This search uses PET-OMat-S+D3(BJ) in UPET to find out at which strain along [001] under uniaxial stress the volume per atom of Ba2ZrTiO6 (P4/mmm) comes to 13.861 Å³, within 0.005 Å³. The available settings are limited to -1.5, -1, -0.5 and 0 %.

The search opens with a run at 0 %. The result is 13.933 Å³. So far the result is too high, and stretching a crystal usually gives it more volume. That points to −0.5 %, and the run there gives 13.896 Å³.

Using a straight line through the two latest runs, the estimate is about −0.97 %. The nearest setting available is −1 %. Result: 13.860 Å³. This is close enough to 13.861 Å³, and the search ends.